**Finding the share of P replaced by Sb that gives GaBP2 (P-4m2) the wanted lattice parameter a**

Task: find the share of P replaced by Sb at which the lattice parameter a of GaBP2 (P-4m2) reaches 3.77 Å, within 0.03 Å. Each trial is a PET-OMat-S calculation in UPET. Keep in mind that calculations are possible at 0, 25, 50, 75 and 100 % only.

Starting at 0 %, the result is 3.51 Å. Since the starting setting was an extreme one and its result came out too low, the search can only move in one direction. Trying 50 % gives 3.76 Å. That is close enough to 3.77 Å to lie within the tolerance, so the search stops after two runs.